Locating a crystal with a specified mean nearest-neighbour distance among crystals that contain silicon

Which of the 10 crystals that contain silicon has a mean nearest-neighbour distance of 1.9814 Å, to within 0.0300 Å? The mean nearest-neighbour distance is calculated for one candidate at a time with PBEsol in VASP. The candidates, with their known values of mean atomic mass, are as follows.

```
candidate      structure  mean atomic mass (u)
CoIrSiGe            P2_1                    88
TiSiC               Cmmm                    29
Cd2SiGeN4           P2_1                    48
SiO2              C222_1                    20
SiGe2SnO8           Imm2                    35
SrSiGePbO6          Pmmm                    49
ZnAlGaSiAs4          I-4                    61
Fe2Co5Ni2Si       P4/mmm                    55
Ti2TaPd3Si2Ge         Pm                    81
Li2Si2O5            Ccc2                    17
```

Earlier results for crystals that contain silicon show that those with a higher mean atomic mass mostly have a larger mean nearest-neighbour distance, and this guides the choice of the next candidate.

For the first candidate, ZnAlGaSiAs4, the result is 2.4007 Å. As the value exceeds the target, a crystal with a lower mean atomic mass is chosen next. This is TiSiC, at 29 u, and the result is 1.9643 Å. With this result inside the tolerance, the crystal sought has been found.